We determine the biaxial strain in the (0001) plane at which Al5GaIn2N8 (P3m1) attains a strain normal to the plane of 0.81 % to within 0.09 %, using PBE in VASP. Calculations are available only at -1.6, -0.8, +0.8 and +1.6 %.

A first calculation at +0.8 % returns -0.43 %. The value obtained so far is too low. It is known that a crystal that is stretched in a plane usually gets thinner across it, so the search moves to -1.6 % and obtains 0.84 %.

No further adjustment is required, as this result meets the tolerance. Exactly 0.81 % would follow at approximately -1.543 %, by interpolation between runs.